## Finding the strain along [0001] under uniaxial stress that sets the uniaxial stress of MoC (WC type)

This search looks for the strain along [0001] under uniaxial stress at which the uniaxial stress of MoC (WC type) comes to 4.107 GPa, within 0.900 GPa. Each run uses LDA in CP2K 2026.2. Only the values -1, -0.5, +0.5 and +1 % can be sampled in the calculations.

We start at -0.5 %. The result is -4.386 GPa. The value is too low at this point. We moved to +1 %, since more stretching needs more tensile stress. The new value is 8.523 GPa.

The last two runs, joined by a straight line, point to about +0.49 %. At +0.5 %, the nearest available setting, the result is 4.306 GPa. The value is within the tolerance. No further runs are needed. The search took three runs.